The question is which biaxial strain in its plane gives Sb2Te2Se (single layer) a maximum zone-centre phonon frequency without LO shift of 160.60 cm⁻¹, with a tolerance of 0.90 cm⁻¹. Runs with PBE in GPAW 26.7.0 settle it. The calculations cover only the settings 0, +1.2, +2.4 and +4.8 %.

The first run, at +2.4 %, gives 169.57 cm⁻¹. The result lies above the target. Since a single run does not show the direction, we try +4.8 % next and obtain 160.49 cm⁻¹. With this value inside the tolerance, the search stops. It takes two runs in all.